Which biaxial strain in the (100) plane gives Ga2In2Sb3As (Pm) a mean nearest-neighbour distance of 2.590 Å, within 0.002 Å? Calculations with PBEsol, carried out in Quantum ESPRESSO 7.5, settle this. The accessible settings are limited to -3, -2, -1 and 0 %.

The first setting tried is 0 %. It gives 2.600 Å. Because stretching a crystal usually moves its atoms apart, the search can respond to a value that is too high in a definite way. It continues with -2 %. That run gives 2.577 Å.

Fitting a straight line through the last two runs suggests about -0.9 %. At -1 %, the nearest available setting, the value is 2.589 Å. The target of 2.590 Å is thus met within the tolerance. The search ends after three runs.